### Which of the crystals of space group P-3m1 has the required minimum direct gap

In this exercise, the minimum direct gap of 14 crystals of space group P-3m1 is calculated candidate by candidate with PBEsol in VASP, until one is found at 4.14 eV within 0.10 eV.

The formation energy of each candidate is known from earlier calculations and is listed in the following table.

\begin{tabular}{lr}
\hline
candidate & formation energy (eV/atom) \\
\hline
YInN2 & -0.874 \\
LiSbTe2 & -0.442 \\
SrZn2N2 & -0.395 \\
BaMg2Sb2 & -0.781 \\
Rb4TaGaF12 & -3.002 \\
Cs3Bi2Br9 & -1.393 \\
LaBiO3 & -2.381 \\
Mg4CdSnO6 & -2.137 \\
Na2CuCl3 & -1.290 \\
MgZnO2 & -2.103 \\
LiCuB2C2 & -0.058 \\
CaMg2Sb2 & -0.720 \\
SrMg2Sb2 & -0.758 \\
Cs2NaF3 & -2.600 \\
\hline
\end{tabular}

The choice is guided by a tendency seen in earlier results for crystals of space group P-3m1: a higher formation energy mostly goes with a smaller minimum direct gap.

1. The first candidate is Na2CuCl3. Its minimum direct gap comes out as 1.65 eV.
2. Too low a value calls for a lower formation energy. The next candidate is Rb4TaGaF12, at -3.002 eV/atom, and it yields 4.20 eV.

This meets the requirement, and the search is complete after two runs.